Which biaxial strain in the (0001) plane gives PbI2 (CdI2 type) a band gap of 2.061 eV? We accept results within 0.005 eV. The calculations use GPAW 26.7.0 with LDA. The crystal structures were relaxed beforehand with PBE+D3(BJ). We can only run the calculation at -3.6, -2.4, -1.2 and 0 %. No other settings are available.

The first setting is 0 %. It gives 2.005 eV. The first run used the setting at one end of the range, and its result was too low. Only settings on one side remain. The next run uses -1.2 % and gives 2.032 eV. By a straight line through the last two runs, the target lies near -2.5 %. The nearest setting is -2.4 %. It yields 2.064 eV. The result lies within the tolerance of the target value. We stop.

Each run is shown below, in the order in which it was made.

```json
[
  {"strain (%)": 0, "band gap (eV)": 2.005},
  {"strain (%)": -1.2, "band gap (eV)": 2.032},
  {"strain (%)": -2.4, "band gap (eV)": 2.064}
]
```